# Target substitution energy: a search among gallium-doped crystals

This memo tracks a search through 12 gallium-doped crystals for a substitution energy of 0.5 eV, within 0.1 eV. Each candidate is run separately with PBEsol in VASP 6.6.1. The distance to the site's neighbours for each candidate is already known from earlier calculations:

```
candidate  crystal structure                      defect  mean distance to neighbours (Å)
Mg2GeO4               spinel  Ga-doped, cell of 56 atoms                            1.872
PbSO3                 P2_1/m  Ga-doped, cell of 30 atoms                            2.714
MgHg2Te2S               P3m1  Ga-doped, cell of 24 atoms                            2.286
HgPtSn          half-Heusler  Ga-doped, cell of 24 atoms                            2.824
TiO2                   Fd-3m  Ga-doped, cell of 24 atoms                            1.823
GeSn3O8                   P2  Ga-doped, cell of 24 atoms                            2.012
Si3Ge3N8                 P-6  Ga-doped, cell of 28 atoms                            1.882
YAl2Ge2                P-3m1  Ga-doped, cell of 30 atoms                            2.515
ZnS                   P6_3mc  Ga-doped, cell of 32 atoms                            2.421
In2SbAs                  R3m  Ga-doped, cell of 28 atoms                            2.579
TaSi5C6                 P3m1  Ga-doped, cell of 48 atoms                            1.996
MgO                 wurtzite  Ga-doped, cell of 36 atoms                            1.913
```

Earlier work on gallium-doped crystals gives a useful rule of thumb: larger distance to the site's neighbours, mostly lower substitution energy. That is what steers the next pick.

Our first run is on Ga-doped GeSn3O8, which gives 1.6 eV. Above target, so on to Ga-doped MgHg2Te2S, where the distance to the site's neighbours is larger (2.286 Å). It gives 1.2 eV. From the last two runs, a linear estimate suggests a distance to the site's neighbours near 2.765 Å. Ga-doped PbSO3 is closest among the rest at 2.714 Å, and it comes out at 1.7 eV. Ga-doped PbSO3 moved us further from the target, contrary to the rule of thumb. So distance to the site's neighbours alone does not decide it, and we continue. Since the value is too high, we try Ga-doped HgPtSn, which has a larger distance to the site's neighbours of 2.824 Å. Result: 0.5 eV. The search is done, since this crystal is the match. Total: four runs.